The target is a density of 5.22 g/cm³ for LaFe4P12 (Im-3), with a tolerance of 0.01 g/cm³. The biaxial strain in the (001) plane is varied between runs, each calculated with PBEsol in VASP. At settings other than -1, -0.5, 0, +0.5 and +1 %, no runs could be done.

The first run, at 0 %, gives 5.25 g/cm³. It is known that stretching a crystal usually lowers its density. With the current value too high, the search therefore moves to +1 %, where the result is 5.17 g/cm³. A linear estimate from the last two results places the target near +0.38 %. The run is made at +0.5 %, the closest available setting, and yields 5.21 g/cm³. This result is close enough to the target of 5.22 g/cm³, so the search stops here, after three runs in total.